The question here is at which strain along [010] under uniaxial stress the Fermi velocity of AlCuAgPt (Pmmm) reaches 7.277 ×10⁵ m/s, within 0.006 ×10⁵ m/s. We answer it with calculations using TPSS in VASP 6.6.1. The crystal structures were relaxed beforehand with a different method, r2SCAN. Calculations are available only at the following settings: -1, -0.5, 0, +0.5 and +1 %.

We start at +1 %, which gives 7.340 ×10⁵ m/s. With the first run at the edge of the range and its value too high, there is just one direction left. We continue with +0.5 % and obtain 7.308 ×10⁵ m/s. Drawing a straight line through the last two results, we expect the target at about +0.02 %. The run at 0 %, the nearest setting we can use, gives 7.276 ×10⁵ m/s. That is close enough to the target of 7.277 ×10⁵ m/s, and the search ends after three runs.

Here are all the runs from this section, in the order they were made.

```
strain (%)  mean Fermi velocity (×10⁵ m/s)
1                                    7.340
0.5                                  7.308
0                                    7.276
```